This search looks for the share of Pt replaced by Ni that gives PtAs2 (Pa-3) a mean nearest-neighbour distance of 2.478 Å, with a tolerance of 0.004 Å. All runs use PET-OMat-S in UPET. The available settings are limited to 0, 25, 50, 75 and 100 %.

The run at 50 % comes first and gives 2.430 Å. The first value falls short of the target. A run at 25 % is needed to show the direction and yields 2.453 Å. The last step went the right way but not far enough, so the next run is at 0 %. It gives 2.476 Å. This lies within the tolerance of the target, so the search ends.